# Thickness of a film with (11-20) faces needed for a given mean nearest-neighbour distance of Al2SbP (P3m1)

Which thickness of a film with (11-20) faces gives Al2SbP (P3m1) a mean nearest-neighbour distance of 2.4137 Å, within 0.0010 Å? Runs with r2SCAN in the unnamed code are used to find it. Runs are available only at 6.1, 10.2, 14.3 and 18.4 Å.

At 10.2 Å, the first run gives 2.4198 Å.
This is too high. One run does not show which way to go, so a second run is made at 14.3 Å. It gives 2.4283 Å.
The value moved away from the target. So the next run is at 6.1 Å, in the other direction. It gives 2.4132 Å.
The search finished after three runs. The last result is within the tolerance.